Question: which of 8 crystals of space group R3 that contain oxygen reaches a minimum direct gap of 3.65 eV, within 0.06 eV? I compute candidates one by one using revTPSS in VASP.

For each candidate, the formation energy is already known from earlier calculations:

| candidate | formation energy (eV/atom) |
|---|---|
| Li2ZrTeO6 | -2.1515 |
| Ga3In3WO12 | -1.7324 |
| Li2HfTeO6 | -2.1864 |
| Al3Ga3WO12 | -2.2789 |
| Sc3Ga3WO12 | -2.5358 |
| Li2SnTeO6 | -1.6180 |
| Li2TiTeO6 | -2.0323 |
| Al3InO6 | -2.6717 |

I rely on a trend from earlier results for crystals of space group R3 that contain oxygen: those whose formation energy is higher mostly have a minimum direct gap that is smaller. Starting with Sc3Ga3WO12, I obtain 3.33 eV. Too low. I pick Al3InO6, with a lower formation energy of -2.6717 eV/atom, and get 3.67 eV. This crystal meets the target, which ends the search after two runs.